Screening crystals of space group C2 for a target transverse speed of sound

We search 11 crystals of space group C2 for a transverse speed of sound of 1.7 km/s. The tolerance is 0.1 km/s. Candidates are calculated one after the other with Stillinger-Weber in LAMMPS 22 Jul 2025. For each candidate, the known mean atomic mass is given below.

| candidate | mean atomic mass (u) |
|---|---|
| Zn6Te5Se | 92 |
| Zn3Cd6HgTe8Se2 | 112 |
| Zn2Cd4TeS5 | 72 |
| Zn2Cd4Te4SeS | 100 |
| Zn6Te2Se3S | 76 |
| ZnCd2Te3 | 112 |
| Cd2HgTeSeS | 111 |
| Zn2Cd4Te3S3 | 88 |
| Hg6TeS5 | 124 |
| Cd4Hg2Te4SeS | 123 |
| Zn6TeSe3S2 | 68 |

Earlier results for crystals of space group C2 show that a higher mean atomic mass mostly goes with a lower transverse speed of sound. This guides the choice.

The search begins with Cd2HgTeSeS, which gives 1.9 km/s. Too high, so a crystal with a higher mean atomic mass is tried: Hg6TeS5, at 124 u, which gives 1.7 km/s. This crystal matches the target of 1.7 km/s. No further candidates are needed.